Here the task is to find, among 10 crystals that contain strontium, a crystal whose transverse speed of sound is 2.914 km/s, with a tolerance of 0.040 km/s. Each candidate is calculated separately with MACE-MPA-0, running MACE 0.3.16.

I start from the volume per atom of the candidates, which is known from earlier calculations:

| candidate | structure | volume per atom (Å³) |
|---|---|---|
| BaSrHf2O6 | Fm-3m | 14.54 |
| SrCaZr2O6 | Pmm2 | 14.90 |
| SrNb2PbO6 | Fm-3m | 13.82 |
| Sr3SiS | Imma | 34.43 |
| BaSrSb4O12 | P2/m | 15.74 |
| SrCaNb2O6 | Fm-3m | 13.37 |
| SrZrO3 | P4/mbm | 14.44 |
| Sr2ZrTaO6 | P4/mmm | 14.05 |
| BaSrPb2O6 | P4/mmm | 16.10 |
| SrSc2B2O7 | R32 | 16.99 |

Earlier results tell me that, for crystals that contain strontium, the transverse speed of sound mostly goes down when the volume per atom goes up. This guides which candidate I try next. For SrSc2B2O7, the first candidate, I find 2.762 km/s. The value falls short, so I look for a smaller volume per atom and pick BaSrSb4O12, at 15.74 Å³. Its result is 2.893 km/s. That is within the tolerance, so this is the crystal I was looking for.